The question was which pressure brings the density of BiSbSe3 (Cm) to 7.8 g/cm³, give or take 0.1 g/cm³. I answered it with PET-OMat-S+D3(BJ) runs in UPET 0.3.1. We can only run it at 0, 1.5, 3, 4.5 and 6 GPa.

At 0 GPa, the result was 6.9 g/cm³. We are too low at this point. It is known that pressure raises the density. That points to 1.5 GPa, which gives 7.3 g/cm³.

Drawing a straight line through the last two points gives about 3.4 GPa. The closest I could run was 3 GPa, which gave 7.6 g/cm³. A straight line through the last two runs reaches the target at about 4.0 GPa. The nearest available setting is 4.5 GPa. It gave 7.8 g/cm³. This lies within the tolerance of the target. The search took four runs.

This table sums up the runs above, in order.

```
pressure (GPa)  density (g/cm³)
0                           6.9
1.5                         7.3
3                           7.6
4.5                         7.8
```